The question is which of 12 crystals of two elements reaches a density of 3.015 g/cm³ within 0.500 g/cm³. Each candidate gets its own PBE calculation in VASP 6.6.1.

Below are the candidates with their known mean atomic mass.

```
candidate	structure	mean atomic mass (u)
GaSb	P4/nmm	95.74
GaN	I4/mmm	41.87
ZrCl5	P6/mmm	44.75
Ta2S	P4/mmm	131.32
Cu3Au4	Pm-3m	139.79
Y2F3	P-4m2	46.96
CdTe	P4/nmm	120.00
TlGe	CsCl type	138.50
Si3Sn4	R32	79.87
Pt2Ge	P-62m	154.26
RbSi6	Im-3m	36.28
Ta2Au	cubic Laves	186.29
```

Among crystals of two elements, a higher mean atomic mass has mostly gone with a higher density in earlier results, so I let that guide which candidate to try. I start with GaSb, which gives 6.172 g/cm³. To bring the value down I go to a lower mean atomic mass: Y2F3 at 46.96 u gives 4.792 g/cm³. The result is too high. Next is RbSi6, whose mean atomic mass is lower at 36.28 u, and it gives 2.679 g/cm³. This is the crystal I was looking for.